We want the strain along [001] under uniaxial stress at which HfZnCu2Se4 (I-4) has a uniaxial stress of -0.35 GPa, within 0.06 GPa. The calculations for this are done with MACE-MPA-0 in MACE. For this question, the runs are limited to -2, -1, +1 and +2 %. Other settings cannot be computed here.

We start at +2 % and get 0.63 GPa.

The current result is too high. We can use what we know, namely that more stretching needs more tensile stress, to pick -1 % as the next setting. It gives -0.32 GPa. We have hit the target of -0.35 GPa closely enough, so no more runs are needed. In total the search took two runs.